### Which of the crystals that contain cadmium comes closest to the wanted band gap

Which of 14 crystals that contain cadmium has a band gap of 1.331 eV, within 0.060 eV? To find out, we calculate the band gap for one candidate after another with PBEsol in the unnamed code.

The table below collects the formation energy for every candidate, taken from earlier calculations.

\begin{tabular}{lrr}
\hline
candidate & structure & formation energy (eV/atom) \\
\hline
SrCd2Ag & P4/mmm & -0.1634 \\
Mg2Cd2Se3S & Cm & -0.9159 \\
AlGa2Cd3Bi3Te3 & Cc & -0.1405 \\
Cd3Hg2Te5 & R3m & -0.2871 \\
Be4CdTe5 & I-4m2 & -0.3245 \\
Be2CdHgS4 & P3m1 & -0.6165 \\
MgZnIn3Cd3 & P1 & 0.0190 \\
Mg2Zn2CdTe5 & Imm2 & -0.5527 \\
Cd5S4O & I-4m2 & -0.6902 \\
Mg2ZnCdO4 & Pmm2 & -1.9310 \\
Zn3CdO4 & Amm2 & -1.3023 \\
SrCaCd4As4 & C2/m & -0.6041 \\
Cr2CdS4 & spinel & -0.7151 \\
Mg2Cd2HgTe5 & R3m & -0.5082 \\
\hline
\end{tabular}

Earlier results for crystals that contain cadmium show that those with a higher formation energy mostly have a smaller band gap, and this guides which candidate to try next.

The first candidate is SrCaCd4As4, and its band gap comes out as 0.211 eV.

Because the result is too low, we choose Zn3CdO4 next, whose formation energy of −1.3023 eV/atom is lower. Its value is 0.281 eV.

Below target. The next choice is Mg2ZnCdO4, with a lower formation energy of −1.9310 eV/atom. Its result is 1.275 eV.

This is the crystal we were looking for, so the search ends here, after three runs.